Screening crystals that contain aluminium for a given band gap

We search 12 crystals that contain aluminium for a band gap of 1.7 eV, within 0.2 eV, calculating one candidate at a time with GLLB-SC in GPAW. The structures used here had first been relaxed with PBEsol.

Below, the mean atomic mass is listed for each candidate. These values are already known.

```
candidate         mean atomic mass (u)
AlSbO4 (P-42_1m)                 35.46
AlB3N4 (Cm)                      14.43
Al3GaSb3As (Cm)                  73.86
ScAl3O6 (P-3m1)                  22.19
AlIn2N3 (Immm)                   49.77
YSc2AlN4 (C2)                    32.73
Sr2TaAlO6 (I4/m)                 47.92
AlGaB2N4 (P3m1)                  21.79
TaAlO4 (P2/c)                    45.32
TaAlO4 (C2/m)                    45.32
AlGa5P6 (P3m1)                   46.79
AlIn5N6 (Cm)                     57.09
```

For crystals that contain aluminium, previous calculations show a trend: as the mean atomic mass rises, the band gap mostly falls. A higher mean atomic mass therefore suggests a smaller band gap.

1. The calculation for Sr2TaAlO6, the first candidate, gives 6.2 eV.
2. Since the value exceeds the target, AlIn5N6 follows, with a higher mean atomic mass of 57.09 u. It yields 0.9 eV.
3. The last two results, joined by a straight line, reach the target at a mean atomic mass of about 55.71 u. Next comes AlIn2N3, the closest left at 49.77 u, which gives 1.8 eV.

With a value this close to the target of 1.7 eV, this crystal is the answer, found after three runs.